**Finding the biaxial strain in the (0001) plane at which InBSbP (R3m) reaches a target Young's modulus**

The biaxial strain in the (0001) plane is sought at which the Young's modulus of InBSbP (R3m) reaches 104.72 GPa, within 0.80 GPa. This is answered by calculations with PBEsol in Quantum ESPRESSO. The runs are limited to -1.5, 0, +1.5 and +3 %.

The first run is made at 0 %. It gives 116.10 GPa.

The value is too high. Which way to go cannot be told from one run. A second run at +3 % gives 104.78 GPa.

This is within the tolerance, and the search ends.